Among 10 films that contain sulfur, which reaches an ionisation energy of 5.39 eV to within 0.05 eV? VASP 6.6.1 calculations with PBE, one candidate at a time, will tell.

Previous calculations provide the mean nearest-neighbour distance for each candidate, shown in the table.

| candidate | crystal structure | film | mean nearest-neighbour distance (Å) |
|---|---|---|---|
| SnPb2SeS2(010) | Cm | 8.5 Å | 2.7350 |
| PtS(101) | P4_2/mmc | 12.2 Å | 2.2969 |
| Mg5Se2S3(11-20) | R3m | 8.2 Å | 2.4334 |
| Pb5Se4S(010) | Immm | 12.4 Å | 2.8694 |
| Zn2SeS(11-20) | R3m | 5.9 Å | 2.3363 |
| Sn2TeS3(110) | Imm2 | 5.4 Å | 2.5601 |
| Li2S(111) | antifluorite | 13.2 Å | 2.4473 |
| CuSbS2(010) | Pnma | 5.7 Å | 2.2987 |
| Pb4SeS3(10-10) | R-3m | 4.9 Å | 2.7784 |
| Pb2SeS(11-20) | P3m1 | 5.0 Å | 2.7661 |

In earlier results for films that contain sulfur, mean nearest-neighbour distances and ionisation energies mostly move in opposite directions: a larger mean nearest-neighbour distance, a lower ionisation energy. The selection follows this trend.

Starting with Pb2SeS(11-20), the ionisation energy comes out at 4.53 eV. The value falls short of the target, so the next candidate has a smaller mean nearest-neighbour distance. Li2S(111), at 2.4473 Å, gives 4.66 eV. Too low, so next comes a crystal with a smaller mean nearest-neighbour distance: PtS(101), at 2.2969 Å. It gives 5.42 eV. This crystal is the one sought, and the search ends here.